# Finding the pressure that gives AgCl (rock salt) a chosen density

Which pressure gives AgCl (rock salt) a density of 6.27 g/cm³, within 0.03 g/cm³? We find out by calculation with PBEsol in VASP. Only the settings 0, 2, 4 and 6 GPa are open to us.

The first run, at 0 GPa, gives 5.90 g/cm³. At this point the value is too low. A known fact helps here: pressure raises the density. It points the search toward 2 GPa. The value for 2 GPa is 6.09 g/cm³. By a linear estimate, the target lies at about 3.9 GPa. The nearest setting available is 4 GPa, which yields 6.26 g/cm³. The result is close enough to 6.27 g/cm³. The search is complete after three runs.